For ZrHf2TiSe8 (P-3m1), the biaxial strain in the (0001) plane is sought at which the volume per atom comes to 24.574 Å³, with a tolerance of 0.090 Å³. Each run uses r2SCAN+D3(BJ) as implemented in GPAW 26.7.0. The available runs are restricted to the settings -2.4, -1.2, 0, +1.2 and +2.4 %.

The search starts at 0 %, where the result is 24.392 Å³.

As the current value is too low and stretching a crystal usually gives it more volume, the search moves to +1.2 %. The result there is 24.838 Å³. Neither 0 % nor +1.2 %, which are neighbours among the available settings, gives a result within the tolerance, although the target of 24.574 Å³ lies between them. The nearest is 0 % with 24.392 Å³. Interpolating linearly, the target would be reached at about +0.5 %.